## Which biaxial strain in the (001) plane gives LiCuBr2 (P-4m2) the wanted mean nearest-neighbour distance

Target: a mean nearest-neighbour distance of 2.4847 Å ± 0.0006 Å for LiCuBr2 (P-4m2), by adjusting the biaxial strain in the (001) plane. Calculations: PET-MAD-S 1.6+D3(BJ), UPET 0.3.1. The calculations can be run at -1.5, -0.75, 0, +0.75 and +1.5 % and at no other settings.

We start at -1.5 % and obtain 2.4755 Å.

So far the result is too low. It is known that stretching a crystal usually moves its atoms apart, so -0.75 % is the next setting to try. It gives 2.4785 Å.

From a linear estimate the target lies at about +0.80 %. Running at the nearest setting, +0.75 %, yields 2.4849 Å.

The result lies within the tolerance, and the search ends after three runs.